Finding a target minimum direct gap among films with (010) faces

We search 8 films with (010) faces for one whose minimum direct gap equals 2.508 eV within 0.080 eV. Each candidate requires a calculation with r2SCAN, carried out in VASP. For each candidate, the mean nearest-neighbour distance has already been calculated. These values are collected in the following table.

```
candidate      crystal structure    film  mean nearest-neighbour distance (Å)
Ga2InAs3(010)             Cmc2_1   3.5 Å                               2.4368
ZrHfO4(010)                   Pc  10.1 Å                               2.0564
MgZn2Se3(010)               Imm2  18.3 Å                               2.4464
PbF2(010)                   Pnma   9.6 Å                               2.3782
HfSnO4(010)                 Pnc2   7.3 Å                               1.9931
LaAsTe(010)                 Pnma   8.3 Å                               2.7989
Li5AlO4(010)                Pmmn   6.4 Å                               1.8087
MgCd2S3(010)                Imm2   6.1 Å                               2.4557
```

The choice is guided by earlier results for films with (010) faces, which show that those with a larger mean nearest-neighbour distance mostly have a smaller minimum direct gap.

Starting with ZrHfO4(010), the minimum direct gap is found to be 3.979 eV. Too high. We move to a larger mean nearest-neighbour distance and take MgZn2Se3(010), whose mean nearest-neighbour distance is 2.4464 Å. The result is 2.479 eV. The result falls within the tolerance, and the search among the crystals stops here after two runs.